This part of the data set records a search for the strain along [001] under uniaxial stress that brings the volume per atom of Si2GeN4 (Cc) to 10.020 Å³, to within 0.009 Å³, using calculations with PBEsol in VASP 6.6.1. Runs can be carried out at -3, -2, -1 and 0 % and at no other settings.

A first calculation at -1 % returns 10.087 Å³. The value so far was too high, and since stretching a crystal usually gives it more volume, the search moved to -2 %, which gave 10.023 Å³. As this lies within the tolerance of the target, the search ended at this point.